The task is to find, among 13 crystals with the fluorite structure, a crystal with a minimum direct gap of 4.6 eV give or take 0.2 eV. We work through the candidates one by one, using PBEsol in VASP 6.6.1.

Earlier calculations provide the formation energy of every candidate, as listed here.

| candidate | formation energy (eV/atom) |
|---|---|
| CeO2 | -3.5553 |
| SrF2 | -3.9638 |
| BaCl2 | -2.6444 |
| HfO2 | -3.6191 |
| CdF2 | -2.1738 |
| CaF2 | -3.9667 |
| SnO2 | -1.5560 |
| ZrO2 | -3.5228 |
| HgF2 | -1.4139 |
| MgF2 | -3.4327 |
| SrCl2 | -2.5544 |
| CdBr2 | -0.7111 |
| TiO2 | -2.9142 |

Earlier results for crystals with the fluorite structure show that those with a higher formation energy mostly have a smaller minimum direct gap. We use this to guide the choice among the candidates. The search opens with CaF2, whose calculated minimum direct gap is 7.5 eV. We are too high, which points to a crystal with a higher formation energy. With -2.5544 eV/atom, SrCl2 fits, and it gives 5.3 eV. Drawing a straight line through the last two results, we expect the target near a formation energy of -2.1050 eV/atom. The closest remaining candidate is CdF2, at -2.1738 eV/atom, which gives 3.4 eV. Here the search stops. If we follow the rule that guided it and take the results so far into account, the wanted crystal should have a formation energy no lower than -2.5544 eV/atom and no higher than -2.1738 eV/atom. No untried candidate lies in that interval. Our closest result was for SrCl2, which gave 5.3 eV.